One of 8 crystals that contain molybdenum is wanted with a minimum direct gap of 1.18 eV, within 0.01 eV. Candidates are calculated one at a time with PBE+D3(BJ), using GPAW. Each candidate's mean nearest-neighbour distance has been calculated before, and those values are collected below.

| candidate | structure | mean nearest-neighbour distance (Å) |
|---|---|---|
| Mo2Se3S | P2/m | 2.4613 |
| WMo3S8 | Pm | 2.4069 |
| Mo2Se3S | P2_1/m | 2.4626 |
| MoSnTeO8 | P3m1 | 1.8023 |
| W3MoTe2Se6 | P3m1 | 2.5660 |
| Mo4TeSeS6 | P3m1 | 2.4397 |
| WMoSe4 | Pmma | 2.5288 |
| W3MoSe3S5 | Pm | 2.4360 |

Earlier results for crystals that contain molybdenum offer a useful guide: among them, a larger mean nearest-neighbour distance mostly goes with a smaller minimum direct gap. That pattern shapes the choice of which candidate to try.

1. For WMoSe4, the first crystal tried, the result is 1.05 eV.
2. Being too low, the result points towards a smaller mean nearest-neighbour distance, so WMo3S8 is tried next. Its mean nearest-neighbour distance is 2.4069 Å, and it yields 1.18 eV.

This is within the tolerance of the target value, so this crystal is the answer.